Out of 10 crystals of space group Pmmm that contain selenium, we wanted the one whose Young's modulus is 102.53 GPa, give or take 1.00 GPa. Each candidate was calculated in turn with PET-OMat-S, using UPET.

Earlier calculations give the mean nearest-neighbour distance for every candidate, listed here:

| candidate | mean nearest-neighbour distance (Å) |
|---|---|
| Mg2Cd2Te3Se | 2.93 |
| SnPb3TeSe2S | 3.05 |
| CdPb3Te3Se | 3.12 |
| Mg3CdTe2Se2 | 2.88 |
| Cd2Sn2TeSe3 | 2.95 |
| Sn2Pb2TeSe2S | 3.04 |
| Ge2Sn2TeSe3 | 2.95 |
| Pb4TeSe2S | 3.07 |
| Sc2ZrAs2Se2 | 2.70 |
| Mg3HgTe2Se2 | 2.86 |

Earlier results for crystals of space group Pmmm that contain selenium show that those with a larger mean nearest-neighbour distance mostly have a lower Young's modulus. That gives a sensible way to choose which candidate to try. I started with CdPb3Te3Se, which gives 49.74 GPa. The result is below the target. I therefore moved to a crystal with a smaller mean nearest-neighbour distance, namely Sc2ZrAs2Se2 (2.70 Å), which gives 102.72 GPa. This is close enough to the target of 102.53 GPa, so the search ends here, after two runs.